The question is which of 10 crystals that contain silver has a formation energy of -0.2143 eV/atom, within 0.0300 eV/atom. The formation energy is calculated with LDA in CP2K, one candidate at a time.

For each candidate, the mean nearest-neighbour distance had already been calculated. These values are as follows.

```
candidate          mean nearest-neighbour distance (Å)
In2CuAg (Pmm2)                                  2.7697
AlGaAg2Te4 (I-4)                                2.6437
AlGaAg2S4 (I-4)                                 2.3080
Ti2InAg (P4mm)                                  2.7815
GaAg2BSe4 (I-4)                                 2.2363
AlAgSb2S5 (P3m1)                                2.5730
Al2Ag2SeS3 (C2)                                 2.3201
In4Ag (P-6m2)                                   3.0607
AlGaAg2Se4 (I-4)                                2.4392
CuAgHgSnSe4 (I-4)                               2.4502
```

Among crystals that contain silver, a larger mean nearest-neighbour distance has in earlier results mostly gone with a higher formation energy, which served as a guide in choosing the next candidate.

The search begins with In2CuAg, which gives 0.0964 eV/atom.

Since the value exceeds the target, the next candidate is CuAgHgSnSe4, whose mean nearest-neighbour distance is smaller at 2.4502 Å. Its result is -0.2192 eV/atom.

Its result meets the target of -0.2143 eV/atom within the tolerance, which identifies it as the crystal sought.